For Zr2HfNb2N5 (I4mm), the pressure is to be found at which the volume per atom equals 11.21 Å³ to within 0.04 Å³. The question is answered by calculations with MS2, using VASP. No settings other than 0, 5, 10 and 20 GPa were considered in the calculations.

The value obtained in the first run, at 5 GPa, is 11.13 Å³.

The next run used 0 GPa, which gave 11.31 Å³. This setting was chosen on the side indicated by physics, since pressure lowers the volume per atom and the preceding value was too low. The closest result, 11.13 Å³, was obtained with 5 GPa, but it lies outside the tolerance, as does the result for the other neighbouring setting. Of the two settings, 0 GPa and 5 GPa, neither reaches 11.21 Å³, which lies between their results. Linear interpolation gives about 2.8 GPa.